# Matching a wanted effective electron mass within crystals that contain gold

Which of 12 crystals that contain gold has an effective electron mass of 0.419 mₑ, within 0.060 mₑ? The effective electron mass is calculated for one candidate at a time with PBE in GPAW 26.7.0. The geometries come from an earlier relaxation with PBEsol.

Known from earlier work, the band gap of each candidate is shown below.

```
candidate   structure  band gap (eV)
Au4Br3Cl         Imm2          1.929
Li2AuAsO4       P-42m          0.340
K2AuAs           Cmcm          0.986
K2AuCl3         P-3m1          1.425
Au4BrCl3         Imm2          1.867
Rb2Au2IBr5         P1          0.305
Ti2AlAuO6        Pmm2          1.387
Au4AsF          P-43m          0.295
K6InAuS4          R-3          0.789
Cu2AuI3          P3m1          0.628
MnCdAu2Cl6         R3          1.236
Na6InAuS4         R-3          0.967
```

The choice of candidate follows a pattern seen earlier for crystals that contain gold. Where the band gap is larger, the effective electron mass is mostly larger as well.

The first candidate is K2AuAs, with an effective electron mass of 0.284 mₑ. To raise the result, we choose Ti2AlAuO6, whose band gap of 1.387 eV is larger. The calculation gives 3.060 mₑ. Too high. The next candidate should have a smaller band gap, so we take MnCdAu2Cl6 (1.236 eV). Its result is 0.406 mₑ. Its value matches the target of 0.419 mₑ within the tolerance, so this is the crystal the search looked for.